## Screening crystals of space group P4/mmm that contain nitrogen by their density of states near the Fermi level

We wish to identify which of 13 crystals of space group P4/mmm that contain nitrogen comes within 0.02 states/eV per atom of a density of states near the Fermi level of 0.40 states/eV per atom. Each candidate is calculated separately in Quantum ESPRESSO with PBEsol.

The following table gives the volume per atom for every candidate. These values were obtained in earlier calculations.

```
candidate  volume per atom (Å³)
TaVN2                     9.599
RuMoN2                    9.760
ScTiN2                   10.112
Zr2TiNbN4                10.903
ZrTi2MoN4                10.158
HfVCN                    10.449
TaWCN                    10.436
ZrTaCN                   11.360
TiTaCN                   10.166
HfTaCN                   11.172
Nb2CN                    10.741
Li5MoAs2N                13.179
Ti2NbMoN4                 9.763
```

Earlier results for crystals of space group P4/mmm that contain nitrogen show that those with a larger volume per atom mostly have a lower density of states near the Fermi level. We use this trend to guide our choice.

Our starting candidate is ZrTi2MoN4, whose density of states near the Fermi level is found to be 0.50 states/eV per atom. This is too high, so we next choose a crystal with a larger volume per atom: Nb2CN, whose volume per atom is 10.741 Å³. It gives 0.41 states/eV per atom. Since the value lies within the tolerance, this is the crystal we set out to find. In total the search required two runs.